Calculations with PBE in ABINIT, carried out for one candidate at a time, are used to find which of 11 crystals that contain aluminium has a band gap of 3.37 eV within 0.10 eV. The table below lists the candidates together with their known mean atomic mass.

```
candidate   structure  mean atomic mass (u)
AlGa3O6            R3                    33
Li3Al2GaO6       P31m                    20
AlIn5P2N4          Cm                    60
Sc2AlGaN4          Cm                    30
Li2Al2SeS3         Pm                    30
Al2In            Immm                    56
Sc2AlBP4           Pm                    31
Al5Ga3N8          P-4                    29
AlGa3As2P2         Cm                    56
ScAl4GaN6          Cm                    26
BaScAlB2O7         R3                    29
```

In earlier work on crystals that contain aluminium, crystals with a higher mean atomic mass were mostly found to have a smaller band gap. The search uses this tendency to select candidates.

For the first candidate, Al5Ga3N8, the calculation gives 3.02 eV. As the result falls short of the target, the next candidate has a lower mean atomic mass. This is ScAl4GaN6, at 26 u, which gives 3.38 eV. This crystal thus meets the target of 3.37 eV within the tolerance and ends the search after two runs.